Search over the biaxial strain in the (0001) plane for a target in-plane stress of Mo2Se3S (P-6m2)

This search looked for the biaxial strain in the (0001) plane that gave Mo2Se3S (P-6m2) an in-plane stress of 1.990 GPa, within 0.300 GPa. The in-plane stress was calculated with PET-MAD-S 1.6+D3(BJ), using UPET. For this question, the available settings were -1.5, -0.75, +0.75 and +1.5 %, and each run used one of these values.

The first setting tried was -0.75 %, and the result was -1.557 GPa. At this point the value was too low. From physics, more stretching needs more tensile stress. Following this, +1.5 % was run next and gave 2.804 GPa. A linear estimate based on the last two runs gave about +1.08 %. The run at the nearest available setting, +0.75 %, gave 1.432 GPa. Although the target of 1.990 GPa fell between the results of +0.75 % and +1.5 %, neither of these neighbouring settings came within the tolerance, so the search found no setting. The nearest result was 1.432 GPa, obtained with +0.75 %. Linear interpolation placed the target at roughly +1.06 %.